Aim: find the biaxial strain in the (0001) plane at which MgZn2SeS2 (P3m1) has an in-plane stress of 0.603 GPa, within 0.100 GPa. The runs use PET-OMat-S in UPET. Runs can only be done at -1, -0.5, +0.5 and +1 %. Nothing in between is available.

At −1 % the calculation returns −1.224 GPa.

Because more stretching needs more tensile stress, and the current value is too low, +0.5 % is the setting to try next. It gives 0.581 GPa. That is within the tolerance of the target, so the search stops here after two runs.